The target is an elastic constant C33 of 374 GPa, within 10 GPa. The candidates are 10 crystals of space group P-3m1. Each run uses MACE-MPA-0 in MACE on one candidate.

The volume per atom of each candidate is known from earlier calculations. The table lists these values.

```
candidate	volume per atom (Å³)
ZrHfVN3	10.88
HfV2O6	9.85
ZrCrN2	10.79
Mg2PbS3	20.82
KBa2Ta3O9	13.80
HfTi2CN2	10.52
Ti3C2N	10.00
TiTa2Ru3	15.39
Ni2RuSi6	14.02
CoCu2Pd3Sn6	19.66
```

For crystals of space group P-3m1, earlier results link volume per atom and elastic constant C33. A higher value of one mostly comes with a lower value of the other. The choice of candidates follows this. The first run is for HfTi2CN2. It gives 447 GPa. The result is too high. So the search turns to a larger volume per atom. The choice is Ni2RuSi6, at 14.02 Å³. Its result is 245 GPa. A straight line through the last two results puts the target at a volume per atom of about 11.78 Å³. Among the remaining candidates, ZrHfVN3 comes nearest, at 10.88 Å³. It gives 376 GPa. This is within the tolerance. This crystal is the one sought.